The goal here is to find, among 10 crystals of three elements, a crystal with a formation energy of -1.99 eV/atom, within 0.08 eV/atom. Each candidate is calculated separately with PBEsol in GPAW.

The following table shows the known mean atomic mass of each candidate.

| candidate | structure | mean atomic mass (u) |
|---|---|---|
| GaCuSe2 | P4/mmm | 72.80 |
| CsRbCl2 | P4/mmm | 72.32 |
| Zn5CuO6 | P3m1 | 40.54 |
| TaSbO5 | Pmma | 54.67 |
| LaNiCu4 | Cmmm | 75.30 |
| TaNbRu6 | P4/mmm | 110.03 |
| Hf3Ti3C4 | P3m1 | 72.71 |
| Ta2Nb3N5 | Cm | 71.07 |
| LuPO4 | I4_1/amd | 44.99 |
| MgPbSe2 | R-3m | 97.36 |

We can narrow the search with a trend seen in earlier results for crystals of three elements: those with a higher mean atomic mass mostly also have a higher formation energy.

The first candidate is MgPbSe2, with a formation energy of -0.86 eV/atom. The value lies above the target. We therefore choose a crystal with a lower mean atomic mass, namely CsRbCl2 (72.32 u), which gives -2.00 eV/atom. The search ends here, as this crystal matches what we were looking for.